At which strain along [001] under uniaxial stress does the transverse strain of WSnO5 (Pmc2_1) reach 0.17 %, within 0.03 %? This is answered by calculations with r2SCAN+SOC in the unnamed code. Within this protocol, a run can be made at each of -2, -1, +1 and +2 %, and at no setting outside this list.

We begin at +2 %, which yields -0.21 %. The present result is too low, and a crystal that is stretched in one direction usually shrinks across it. This points to -1 % as the next setting. There the value comes out at 0.15 %. That is within the tolerance, and no further run is needed.